Among 13 films with (010) faces, we look for an ionisation energy of 4.371 eV with a tolerance of 0.080 eV. The ionisation energy of each candidate is calculated with PBEsol in Quantum ESPRESSO, one at a time.

Before choosing, we collect what is already known. Earlier calculations provide the band gap for each candidate:

\begin{tabular}{lrrr}
\hline
candidate & crystal structure & film & band gap (eV) \\
\hline
Si7Sn(010) & Cmm2 & 9.5 Å, H-capped & 0.539 \\
Zn3CdO4(010) & Cm & 6.6 Å & 1.142 \\
MgCd2C3N6(010) & C2/m & 15.5 Å & 2.298 \\
Si3Ge(010) & Imm2 & 19.2 Å, H-capped & 0.423 \\
GeSnSb2Te3Se2(010) & Cm & 5.9 Å & 0.730 \\
LiGaO2(010) & Pna2\_1 & 9.6 Å & 2.855 \\
MgZnCd2S4(010) & Cm & 4.0 Å & 2.760 \\
CsPbI3(010) & Pnma & 9.5 Å & 2.700 \\
InBr(010) & Cmcm & 6.0 Å & 2.268 \\
Pb2TeSe(010) & Pmc2\_1 & 7.5 Å & 0.964 \\
ZnCd3Te4(010) & Cm & 4.5 Å & 2.375 \\
Sn2Pb3Te3Se2(010) & Imm2 & 9.4 Å & 0.358 \\
CsSO2F(010) & Pnma & 9.5 Å & 4.047 \\
\hline
\end{tabular}

Earlier results for films with (010) faces show that those with a larger band gap mostly have a higher ionisation energy. This rule guides the choice of the next candidate. Candidate 1 is Zn3CdO4(010), with a calculated ionisation energy of 6.015 eV. This is too high, so the next candidate should have a smaller band gap. We take Sn2Pb3Te3Se2(010), whose band gap is 0.358 eV. It gives 4.231 eV. Linear estimate: a band gap of about 0.420 eV. Nearest candidate left: Si3Ge(010), with 0.423 eV. Result: 4.336 eV. No further crystals need to be checked, because this result is within the tolerance. This crystal is the one that was looked for.